### Matching a desired formation energy within a set of crystals that contain zirconium

In this example we ask which of 9 crystals that contain zirconium has a formation energy of −3.46 eV/atom, within 0.10 eV/atom. The formation energy is calculated for one candidate at a time, using r2SCAN in the unnamed code. To guide the search we use the mean atomic mass, which is known for each candidate and shown in the following table.

```
candidate,structure,mean atomic mass (u)
BaCaZr2O6,P4/mmm,45.59
Zr3RuN4,I4/mmm,53.85
ZrTiIrMo,F-43m,106.82
ZrVSi2,P4/mmm,49.58
Zr4Ni3PdSn4,P-43m,93.52
ZrHfGe2O8,C2/m,45.25
Zr2Ta3NbN6,P-6m2,75.19
MgZr2O5,Cmcm,35.84
ZrTi3Si4Ge4,C222,53.14
```

To choose among the candidates, we can draw on earlier results for crystals that contain zirconium. In these, crystals with a higher mean atomic mass mostly have a higher formation energy. A first calculation is made for ZrVSi2. The result is −0.21 eV/atom. The result lies above the target. We therefore turn to MgZr2O5, which has a lower mean atomic mass of 35.84 u, and obtain −3.50 eV/atom. Since the value lies within the tolerance, this is the crystal we set out to find. In total the search required two runs.